Selecting from crystals of four elements by formation energy

We search among 14 crystals of four elements for one with a formation energy of -1.361 eV/atom within 0.080 eV/atom, computing one candidate at a time with PBEsol in the unnamed plane-wave code.

The table below lists the volume per atom of each candidate from earlier calculations.

| candidate | structure | volume per atom (Å³) |
|---|---|---|
| TiWPC | R3m | 12.448 |
| AlCuSO | P2/m | 12.950 |
| VIrRuGe | P4mm | 13.559 |
| SrCaCd4P4 | C2/m | 22.402 |
| LiCuAu2Se2 | P-6m2 | 16.411 |
| Al3InAs3P | Pm | 23.386 |
| TiAlWC | P6_3mc | 13.149 |
| ScAlBi2O6 | R3 | 12.983 |
| Na2BeSnS4 | I-4 | 22.085 |
| In8As4PN3 | R3m | 22.571 |
| Hf2SiSnO8 | Pm | 11.221 |
| Li4NbAg3O8 | C2/m | 10.696 |
| VMoSn2S8 | C2/m | 21.439 |
| Mg2Cd2Te3Se | C2 | 31.955 |

Earlier results indicate that, among crystals of four elements, the formation energy is mostly higher when the volume per atom is larger. We let this guide the search.

For Na2BeSnS4, the first candidate, we obtain a formation energy of -0.904 eV/atom.

Since the result is too high, we go to a smaller volume per atom: LiCuAu2Se2, at 16.411 Å³, gives -0.109 eV/atom.

Against the rule of thumb, LiCuAu2Se2 takes us further from the target, so the volume per atom alone does not decide. The search goes on. To lower the result, we pick Li4NbAg3O8, whose volume per atom is smaller at 10.696 Å³. The calculation gives -1.320 eV/atom.

This crystal matches the target of -1.361 eV/atom, and the search stops after three runs.